Suppose we need a band gap of 4.9 eV, within 0.1 eV, and have 11 crystals that contain caesium to choose from. Using PBE in GPAW 26.7.0, we calculate the band gap of one candidate after another.

Earlier calculations give the formation energy of each candidate:

```json
[
  {"candidate": "CsGeI2Cl (Pmmm)", "formation energy (eV/atom)": -1.06},
  {"candidate": "Cs4TeSe5 (Cm)", "formation energy (eV/atom)": -0.85},
  {"candidate": "Cs2ScInBrCl5 (I4mm)", "formation energy (eV/atom)": -1.88},
  {"candidate": "CsNaCd8Bi6 (Pmmm)", "formation energy (eV/atom)": -0.08},
  {"candidate": "Cs2PdAs2 (Cmcm)", "formation energy (eV/atom)": -0.53},
  {"candidate": "Cs2Sn4Br5Cl5 (Cm)", "formation energy (eV/atom)": -1.25},
  {"candidate": "Cs2PtI3Cl3 (R3m)", "formation energy (eV/atom)": -1.13},
  {"candidate": "Cs3Rb2Cl5 (P4/mmm)", "formation energy (eV/atom)": -1.95},
  {"candidate": "Cs2AgBi (Cmcm)", "formation energy (eV/atom)": -0.35},
  {"candidate": "CsRbBr8 (Pc)", "formation energy (eV/atom)": -0.91},
  {"candidate": "CsRb3Br2F2 (I4/mmm)", "formation energy (eV/atom)": -2.12}
]
```

Earlier results show a rule for crystals that contain caesium: if the formation energy is higher, the band gap is mostly smaller. The choice follows this rule.

1. Candidate one is Cs2PdAs2, and its band gap is 0.9 eV.
2. This lies below the target. A crystal with a lower formation energy comes next, namely Cs3Rb2Cl5 (−1.95 eV/atom), and the result is 4.9 eV.

That is close enough to the target of 4.9 eV, so this crystal is the answer.